We searched for the strain along [11-20] under uniaxial stress that brings the volume per atom of MgZnO2 (P3m1) to 12.25 Å³ within 0.01 Å³, using PBE in VASP. We can run at -2.4, -1.6, -0.8 and 0 % and at no other setting.

First result: 12.28 Å³, at 0 %.

Because stretching a crystal usually gives it more volume, a result that is too high points to -0.8 %. That run gives 12.25 Å³. The result is within tolerance, which ends the search after two runs.